## Volume per atom screening across crystals of space group P4/mmm that contain nickel

Among 10 crystals of space group P4/mmm that contain nickel, a crystal with a volume per atom of 11.60 Å³ ± 0.10 Å³ is sought. Candidates are calculated one by one with PET-OMAD-S in UPET 0.3.1. The mean atomic mass of each candidate is already known:

```
candidate    mean atomic mass (u)
Zn2AlNi3                     55.6
NiIrSi4                      60.5
NiRu                         79.9
MgAlNi6C2                    42.7
Al2NiPt                      76.9
MgNiH2                       21.3
TaNbNi2                      97.8
Al3CoNi2                     42.9
NiCu2Hg                      96.6
Al8Co3Ni4Rh                  45.6
```

For crystals of space group P4/mmm that contain nickel, earlier results indicate that the volume per atom is mostly larger when the mean atomic mass is higher. This is used to select candidates.

Starting with TaNbNi2 gives 13.85 Å³. The value is above the target. The next candidate, NiIrSi4, has a lower mean atomic mass (60.5 u) and gives 14.09 Å³. With NiIrSi4, the result moved away from the target instead of toward it. The mean atomic mass alone does not decide, and the search is continued. Since the result exceeds the target, the search turns to MgAlNi6C2, whose mean atomic mass is lower, at 42.7 u. Its result is 10.57 Å³. From the last two results, a linear estimate places the target at a mean atomic mass of about 47.9 u. The candidate nearest to this is Al8Co3Ni4Rh, with a mean atomic mass of 45.6 u. It gives 11.74 Å³. Too high. Moving to a lower mean atomic mass, Al3CoNi2 (42.9 u) is calculated next and gives 11.58 Å³. This crystal satisfies the tolerance for the target value 11.60 Å³, which ends the search after five runs.